### Tuning the volume per atom of Y6GaInN8 (C2/m) by strain along [010] under uniaxial stress

The question was at which strain along [010] under uniaxial stress the volume per atom of Y6GaInN8 (C2/m) reached 13.871 Å³, within 0.008 Å³. I answered it with calculations using MACE-MPA-0 in MACE. The set of settings open to calculation was -1.6, -0.8, 0, +0.8 and +1.6 %, and nothing else.

I started at 0 %, which gave 13.932 Å³. With the result too high, I used the fact that stretching a crystal usually gives it more volume to pick the side of the next step. −1.6 % gave 13.849 Å³. From a linear estimate based on the last two runs, the target lay at about −1.18 %. I used −0.8 %, the nearest setting available, and got 13.888 Å³. Neither −1.6 % nor −0.8 % gave a result within the tolerance, although these two neighbouring settings straddled 13.871 Å³. Interpolating linearly between them gave about −1.15 %. Of the two, −0.8 % came closest with 13.888 Å³.